Search over strain along [0001] under uniaxial stress for a target minimum direct gap in Si3Ge3N8 (P-6)

The question addressed here is what strain along [0001] under uniaxial stress gives Si3Ge3N8 (P-6) a minimum direct gap of 3.32 eV, within 0.01 eV. It is answered by a sequence of PBE+D3(BJ) calculations in CP2K. The calculations start from structures that had already been relaxed at the PBEsol level. Calculations are available only at the following settings: 0, +1, +2 and +3 %.

The initial setting is 0 %, and the corresponding result is 3.45 eV.

At the extreme setting used first, the value was too high. This leaves only the settings on one side to be tried. The run at +2 % gives 3.32 eV.

The result is within the tolerance, so no further run is needed. In total, two runs were made.